Searching among films that contain hafnium for a chosen ionisation energy

Here the search runs over 13 films that contain hafnium: the aim is an ionisation energy of 5.086 eV, within 0.200 eV, and each candidate is calculated on its own with PBE in SIESTA 5.4.2. The crystal structures had already been relaxed with PBEsol before these calculations were made.

The band gap of every candidate is known from earlier calculations and is listed here.

| candidate | crystal structure | film | band gap (eV) |
|---|---|---|---|
| SrHfO3(100) | I4/mcm | 11.4 Å | 4.104 |
| HfSiO4(110) | I4_1/amd | 9.3 Å | 4.493 |
| HfGeTe4(110) | Cmc2_1 | 7.7 Å | 0.620 |
| HfSiC2(11-20) | P3m1 | 8.2 Å | 0.484 |
| BaSrHf2O6(100) | I-42m | 5.8 Å | 3.962 |
| HfSnO4(100) | Cmmm | 13.6 Å | 1.470 |
| HfTiO4(001) | P2_1 | 15.2 Å | 2.741 |
| KLaHf2O6(100) | I-42m | 11.4 Å | 3.826 |
| HfGeO4(010) | P2_1/m | 7.8 Å | 4.067 |
| HfO2(100) | Pca2_1 | 10.4 Å | 4.151 |
| ZrHfC2(10-10) | R-3m | 3.8 Å | 0.410 |
| HfZnO3(11-20) | R3c | 5.3 Å | 2.937 |
| Li2HfF6(10-10) | P-31m | 17.2 Å | 7.634 |

The choice is guided by what earlier results show for films that contain hafnium: those with a larger band gap mostly also have a higher ionisation energy.

1. First up is HfSiO4(110): its ionisation energy comes out at 7.788 eV.
2. Since the value is above the target, a crystal with a smaller band gap comes next. HfSnO4(100), whose band gap is 1.470 eV, yields 7.464 eV.
3. The last result is too high. Going to a smaller band gap means ZrHfC2(10-10), with 0.410 eV, and its result is 3.342 eV.
4. A straight line through the last two points suggests a band gap near 0.858 eV. Of those left, HfGeTe4(110) (0.620 eV) comes closest, and yields 4.724 eV.

So the search stops short. Taken together with the rule that has guided it, the results so far place the wanted band gap between 0.620 eV and 1.470 eV, and not one of the candidates left to try lies there. Of everything calculated, HfGeTe4(110) came nearest, with 4.724 eV.